Determination of the pressure at which TiSnPb2O6 (P4/mmm) attains a specified lattice parameter a

Calculations with PET-MAD-S 1.6+D3(BJ) in UPET are carried out at several values of the pressure until the lattice parameter a of TiSnPb2O6 (P4/mmm) lies within 0.0040 Å of 3.9295 Å. The available runs are limited to the settings 0, 3, 6 and 12 GPa.

A first run at 3 GPa gives 3.9881 Å. It is known that pressure usually shortens the lattice parameters. With the current value too high, the appropriate next setting is therefore 12 GPa, giving 3.9301 Å. This falls within the tolerance of the target, so the search ends.